At which share of Hg replaced by Mg does the lattice parameter a of HgTe (zinc blende) come to 6.624 Å? We accept results within 0.008 Å. The calculations use PET-OMat-S in UPET. Only the following settings are possible for the runs: 0, 25, 50, 75 and 100 %.

The first result, at 75 %, is 6.550 Å. The value is too low. With only one run, we do not know which direction helps. We try 100 % next and get 6.513 Å. A straight line through the last two runs reaches the target at about 25 %. The nearest setting we can use is 25 %. It gives 6.623 Å. This is within the tolerance of the target, so the search ends.